A crystal with a band gap of 1.337 eV within 0.040 eV is sought among 9 crystals that contain indium. The calculations, performed one candidate at a time, employ HSE06+D3(BJ) in VASP 6.6.1. The crystal structures entering these calculations had been optimized with r2SCAN+D3(BJ). The following table gives the known mean atomic mass for all candidates.

<table>
<tr><th>candidate</th><th>structure</th><th>mean atomic mass (u)</th></tr>
<tr><td>GaInSe2</td><td>Cm</td><td>86</td></tr>
<tr><td>AlIn7S8</td><td>Cm</td><td>68</td></tr>
<tr><td>InS</td><td>P-6m2</td><td>73</td></tr>
<tr><td>GaInS2</td><td>C2/m</td><td>62</td></tr>
<tr><td>In2Te3</td><td>R-3m</td><td>122</td></tr>
<tr><td>Ga3InS4</td><td>Cm</td><td>57</td></tr>
<tr><td>InBi3Se6</td><td>R-3m</td><td>122</td></tr>
<tr><td>InS</td><td>P6_3/mmc</td><td>73</td></tr>
<tr><td>AlIn7Te8</td><td>Cm</td><td>116</td></tr>
</table>

For crystals that contain indium, prior data suggest that the mean atomic mass and the band gap move in opposite directions: a higher mean atomic mass mostly coincides with a smaller band gap. This relation is used to guide the search.

The search starts with In2Te3, which gives 0.000 eV. The value lies below the target. The next candidate, InS (P-6m2), has a lower mean atomic mass of 73 u and gives 1.703 eV. A straight line through the last two results places the target at a mean atomic mass of about 84 u. Among the remaining candidates, GaInSe2 (86 u) comes closest and gives 1.379 eV. This result is too high, so a crystal with a higher mean atomic mass is chosen next: AlIn7Te8, with a mean atomic mass of 116 u. It gives 1.032 eV. After four runs, no crystal satisfying the criterion was identified. The closest result is 1.379 eV for GaInSe2. According to the guiding rule and the data collected, the sought crystal should exhibit a mean atomic mass between 86 u and 116 u, and none of the candidates not yet examined lies there.